**Finding the strain along [1-100] under uniaxial stress that gives SiC (R3m) a target uniaxial stress**

The question here is at which strain along [1-100] under uniaxial stress the uniaxial stress of SiC (R3m) reaches -7.3 GPa, within 1.0 GPa, and we answer it with PBEsol calculations in VASP. The calculations can only be carried out at -3, -1.5, +1.5 and +3 %, so the answer has to come from among these settings.

A first run at +1.5 % comes out at 6.9 GPa. Our current value is too high. Physics points the way here: more stretching needs more tensile stress. Following that, we moved to -3 % and obtained -14.3 GPa. From a straight line through the previous two points, the target should lie at roughly -1.5 %. Running at the nearest setting, -1.5 %, gives -7.1 GPa. This lies within the tolerance of the target, so the search ends here, after three runs.